The strain along [010] under uniaxial stress is sought at which the uniaxial stress of Si2CO6 (C2) comes to −1.155 GPa, within 0.200 GPa. The uniaxial stress is calculated with SevenNet-l3i5 in SevenNet. Runs can be made only at -2, -1, +1 and +2 %.

The first run is at +1 % and gives 1.223 GPa. The value so far is too high. Since more stretching needs more tensile stress, the next setting is −2 %, on the side this indicates. It gives −2.307 GPa. By a straight line through the last two points, the target lies at about −1.0 %. Next run at −1 %, the nearest possible setting, gives −1.169 GPa. That meets the target of −1.155 GPa within the tolerance, so no further run is needed.